# Finding the biaxial strain in the (0001) plane that gives SrMg2N2 (P-3m1) the wanted mean nearest-neighbour distance

I looked for the biaxial strain in the (0001) plane that brings the mean nearest-neighbour distance of SrMg2N2 (P-3m1) to 2.27 Å, within 0.01 Å, using PBE in VASP. For reference, the setup only allows runs at -3.6, -2.4, -1.2 and 0 %.

Starting at 0 %, the result is 2.29 Å.

The current value is too high, and stretching a crystal usually moves its atoms apart. That makes −1.2 % the sensible next step. It gave 2.27 Å. That sits within the tolerance of the target, so no further runs are needed. Total: two runs.